This section searches 10 crystals that contain iron for a maximum atomic spin moment of 2.77 μB, with a tolerance of 0.02 μB. The maximum atomic spin moment is calculated for each candidate in turn, with PW91 in SIESTA 5.4.2.

Earlier calculations provide the mean nearest-neighbour distance for all candidates, shown in the table.

| candidate | mean nearest-neighbour distance (Å) |
|---|---|
| Fe2Co2NiPd3 (P2/m) | 2.58 |
| FeCo (C2/m) | 2.45 |
| FeNi3 (Cmmm) | 2.48 |
| Fe2TeSe (P-3m1) | 2.59 |
| Fe2Ni (CdI2 type) | 2.52 |
| FePd (R-3m) | 2.68 |
| Fe2Ni (I4/mmm) | 2.51 |
| MnFe2 (Fmmm) | 2.44 |
| FePd (CsCl type) | 2.64 |
| FeCo (CsCl type) | 2.47 |

Among crystals that contain iron, a larger mean nearest-neighbour distance has mostly gone with a larger maximum atomic spin moment in earlier results, and the search uses this as a guide.

Starting with FeCo (C2/m), the maximum atomic spin moment comes out at 2.72 μB.

Too low, so FeNi3 is tried next, with a larger mean nearest-neighbour distance of 2.48 Å. Its result is 2.77 μB.

That matches the target of 2.77 μB, and the search stops with this crystal.